For Ni2Pd3PtSi3 (Amm2), the share of Pd replaced by Ru that gives a lattice parameter a of 3.59 Å, within 0.01 Å, is sought with PBE calculations in CP2K. The search is limited to runs at 0, 33.3, 66.7 and 100 %.

The first run, at 100 %, gives 3.79 Å.

The first run used the extreme setting and gave a value that is too high, so only settings on one side remain. The next is 66.7 %, which gives 3.76 Å.

The last step went the right way but not far enough. At 0 %, further on, the result is 3.59 Å.

That meets the target of 3.59 Å within tolerance. The search stops here, after three runs.